The target is a minimum direct gap of 1.72 eV, within 0.10 eV. The candidates are 9 crystals that contain zinc. They are calculated one after the other with LDA in Quantum ESPRESSO 7.5. These calculations start from structures already relaxed with HSE06. The table lists the mean atomic mass of each candidate, which is already known:

| candidate | structure | mean atomic mass (u) |
|---|---|---|
| MgZn2CdS4 | I-42m | 49.5 |
| ZnAlNO | Pmc2_1 | 30.6 |
| ZnS | P6_3mc | 48.7 |
| V2Zn2O7 | C2/m | 31.3 |
| ZnTe | P6_422 | 96.5 |
| ZnCd4Te4Se | R3m | 110.4 |
| Cu2ZnSnS4 | I-4 | 54.9 |
| ZnSiN2 | Pna2_1 | 30.4 |
| ZnGeO3 | R-3 | 37.2 |

We rely on a trend seen in crystals that contain zinc. There, the minimum direct gap is mostly smaller when the mean atomic mass is higher. The trend applies only to crystals that contain zinc.

1. First comes ZnAlNO. The calculated minimum direct gap is 2.38 eV.
2. This is too high. The next candidate should have a higher mean atomic mass. ZnS, at 48.7 u, gives 1.83 eV.
3. The last two results, joined by a straight line, suggest a mean atomic mass of about 52.3 u. Next is Cu2ZnSnS4, whose mean atomic mass of 54.9 u comes nearest. It gives 0.15 eV.
4. By a linear estimate, the target corresponds to a mean atomic mass of about 49.1 u. Among those left, MgZn2CdS4 (49.5 u) is closest. The calculation gives 1.79 eV.

The result matches the target within the tolerance. The search ends with this crystal after four runs.